mBJ calculations in VASP 6.6.1, done one candidate at a time, are used to find which of 9 crystals that contain platinum has a minimum direct gap within 0.07 eV of 5.27 eV. All calculations start from structures previously relaxed with r2SCAN. For all candidates, the mean atomic mass is known in advance:

```
candidate,structure,mean atomic mass (u)
SrPt2PbO6,P-6m2,78.10
La4PtO8,Cmmm,67.59
ZnPtO3,Cmcm,61.69
Cs2PtI6,Fm-3m,135.81
Li2PtH6,Fm-3m,23.89
Ti4NiPt3Ge4,R3m,93.83
SrCaPt2O6,P-6m2,61.39
ZrPtGe,half-Heusler,119.64
BaSrPt2O6,P-6m2,71.11
```

Among crystals that contain platinum, a higher mean atomic mass has mostly gone with a smaller minimum direct gap in earlier results. This guides which candidate to try next.

Cs2PtI6 is the first candidate. Its result is 1.12 eV. The result is too low. Going to a lower mean atomic mass leads us to Li2PtH6 (mean atomic mass 23.89 u), with a result of 5.26 eV. The result is within the tolerance, so this is the crystal we were looking for.